To find the pressure that gives TiPt3Si4 (Pm) a volume per atom of 14.98 Å³ (within 0.03 Å³), I ran CP2K 2026.2 with PBE at several settings. We can only run it at 0, 1.5, 3, 4.5 and 6 GPa.

At 0 GPa, the result was 15.51 Å³.

So far the value is too high. Since pressure lowers the volume per atom, the next setting should be 3 GPa. It gives 15.23 Å³.

A linear estimate from the last two runs puts the target near 5.7 GPa. I used 6 GPa, the closest setting available. The result was 14.97 Å³.

This lies within the tolerance of the target. The search took three runs.